### Finding the pressure that gives Al3Ni9C (P4/mmm) the wanted lattice parameter a

For Al3Ni9C (P4/mmm), the lattice parameter a is to be brought to 3.6620 Å, within 0.0030 Å, by varying the pressure. Calculations with MACE-MPA-0 in MACE 0.3.16 supply the values. The accessible settings are limited to 0, 3, 6 and 9 GPa.

Run one is made at 0 GPa and gives 3.6957 Å. The value so far is too high. Since pressure usually shortens the lattice parameters, the next setting is 3 GPa. It gives 3.6813 Å. A straight line through the last two runs reaches the target at about 7.0 GPa. The nearest available setting is 6 GPa, which gives 3.6675 Å. The direction was right and the step too short. At 9 GPa, further on, the value is 3.6541 Å. No available setting reaches the target of 3.6620 Å within the tolerance. It lies between the results for the neighbouring settings 6 GPa and 9 GPa. The closer of these is 6 GPa, which gives 3.6675 Å. By linear interpolation, the target would be reached at about 7.2 GPa.